Among 9 point defects in crystals that contain indium, we look for one with a substitution energy of 0.603 eV, to within 0.060 eV. Each candidate is calculated in turn, with PBEsol in the unnamed code. Earlier calculations give us the change in volume per atom of every candidate, listed below.

```
candidate	crystal structure	defect	change in volume (%)
InCdSbTe	R3m	As-doped, cell of 28 atoms	-1.45
Y3InN4	I4/mmm	Pb-doped, cell of 32 atoms	1.39
Al5In3P8	Cm	Se-doped, cell of 32 atoms	0.79
InB2N3	P3m1	Sn-doped, cell of 48 atoms	0.11
In2Pt	antifluorite	Pb-doped, cell of 24 atoms	1.00
InAg3	Cu3Au type	Au-doped, cell of 32 atoms	0.05
In4Te3	R-3m	Pb-doped, cell of 28 atoms	1.20
InAlN2	Cm	C-doped, cell of 36 atoms	0.77
Ba2In2O5	Ima2	Si-doped, cell of 36 atoms	-2.88
```

For point defects in crystals that contain indium, earlier results suggest a simple rule: a larger change in volume per atom mostly means a higher substitution energy. We follow it here.

The first candidate is As-doped InCdSbTe, and its substitution energy comes out as −0.163 eV.

Too low, so we move to a larger change in volume per atom and try Au-doped InAg3 (0.05 %), which gives −0.216 eV.

Contrary to the tendency, the result for Au-doped InAg3 moves away from the target. Other factors besides the change in volume per atom matter, and we go on. Since the result is below the target, we pick Se-doped Al5In3P8, with a larger change in volume per atom of 0.79 %. Result: 0.487 eV.

A straight line through the last two results puts the target at a change in volume per atom of about 0.91 %. Of those left, Pb-doped In2Pt comes nearest (1.00 %), and it gives 0.609 eV.

This crystal meets the target, and we stop after four runs.